Substitution energy of chlorine-doped crystals: search for a target value

The search looks among 11 chlorine-doped crystals for one with a substitution energy of 2.86 eV, within 0.20 eV. Candidates are calculated one by one with SevenNet-0+D3(BJ) in SevenNet 0.13.0.

The table lists the distance to the site's neighbours of each candidate from earlier calculations.

| candidate | crystal structure | defect | mean distance to neighbours (Å) |
|---|---|---|---|
| MgSiO3 | C2/m | Cl-doped, cell of 30 atoms | 2.2795 |
| Cd8Se3S5 | P3m1 | Cl-doped, cell of 48 atoms | 2.7844 |
| InSe | P6_3/mmc | Cl-doped, cell of 32 atoms | 2.7328 |
| Ga2In2SeS3 | P3m1 | Cl-doped, cell of 32 atoms | 2.6618 |
| Sb4Se3S3 | Pm | Cl-doped, cell of 40 atoms | 2.8364 |
| HfSeS | P3m1 | Cl-doped, cell of 27 atoms | 2.6333 |
| ZrHf2Se4S2 | Cm | Cl-doped, cell of 27 atoms | 2.6529 |
| Na4SeSO8 | F222 | Cl-doped, cell of 28 atoms | 2.5805 |
| ZrHf3Se5S3 | Cm | Cl-doped, cell of 24 atoms | 2.6223 |
| SiGeO4 | Cmmm | Cl-doped, cell of 24 atoms | 2.3508 |
| Bi3Sb3Te5Se4 | Cm | Cl-doped, cell of 30 atoms | 3.1676 |

Earlier results for chlorine-doped crystals show that those with a larger distance to the site's neighbours mostly have a lower substitution energy. This trend guided the choice of candidates.

1. The first candidate is Cl-doped MgSiO3, with a substitution energy of 4.97 eV.
2. The result exceeds the target. Cl-doped Na4SeSO8, whose distance to the site's neighbours is larger at 2.5805 Å, follows and gives 1.07 eV.
3. Linear estimation places the target at a distance to the site's neighbours near 2.4423 Å. Among the candidates left, Cl-doped SiGeO4 lies nearest, at 2.3508 Å, and its result is 4.93 eV.

Closest result: Cl-doped Na4SeSO8, with 1.07 eV. According to the results and the search rule, the wanted distance to the site's neighbours lies between 2.3508 Å and 2.5805 Å. None of the untried candidates has a value there.